This entry records the search for the biaxial strain in the (0001) plane at which the band gap of GaInSeS (P3m1) reaches 0.944 eV, within 0.060 eV. Each run is an HSE06@PBE calculation performed in GPAW. The structural parameters on which these values rest were obtained in an earlier relaxation with PBE+D3(BJ). Calculations are available only at the following settings: 0, +1.2, +2.4 and +3.6 %.

At 0 %, the initial calculation yields 1.211 eV. At the extreme setting used first, the value was too high. This leaves only the settings on one side to be tried. The run at +1.2 % gives 0.933 eV. This lies within the tolerance around the target of 0.944 eV, and the search ends after two runs. If the runs are interpolated, a value of precisely 0.944 eV corresponds to a setting of approximately +1.15 %.